This page records a search among 14 crystals that contain manganese for a density of 7.8 g/cm³, within 0.2 g/cm³. Each candidate is calculated in turn with PBEsol in the unnamed code.

For each candidate, the mean atomic mass is known beforehand. These values are listed here.

```
candidate           mean atomic mass (u)
Mn3Sn (P6_3/mmc)                   70.88
Mn5Ge3 (P6_3/mcm)                  61.57
MnSn3 (Cu3Au type)                102.77
LaMnO3 (C2/c)                      48.37
MnO2 (P-3m1)                       28.98
Mn3Si (Fm-3m)                      48.22
Mn2Sb (P4/nmm)                     77.21
Mn3SiN (Pm-3m)                     41.38
MnPd (P4/mmm)                      80.68
MnCuO2 (C2/m)                      37.62
Mn3Sb (Fm-3m)                      71.64
Mn3Rh (Cu3Au type)                 66.93
MnSb (zinc blende)                 88.35
MnSnF6 (R-3)                       35.95
```

The candidates were chosen with the help of a trend seen in earlier results for crystals that contain manganese: where the mean atomic mass is higher, the density is mostly higher as well. For MnPd, the first candidate, a density of 9.3 g/cm³ is calculated. Too high a value is found, so the search moves to a lower mean atomic mass. For Mn5Ge3, with 61.57 u, 7.9 g/cm³ is obtained. With this, the sought crystal is found, and no further candidates were calculated.